This search looks for the biaxial strain in its plane that gives MoO3 (single layer) a film height of 6.20 Å, within 0.01 Å. Each run is a calculation with PBEsol in Quantum ESPRESSO. Runs were possible at a fixed set of values, namely -2, -1, 0, +1 and +2 %.

We start at 0 %. The result is 6.26 Å. So far the value is too high. To learn which way to move, we also run at −2 %. That gives 6.42 Å. Following a straight line through the last two points leads to about +0.7 %. The nearest setting on offer is +1 %, and it yields 6.20 Å. That counts as a match for 6.20 Å. The search stops after three runs.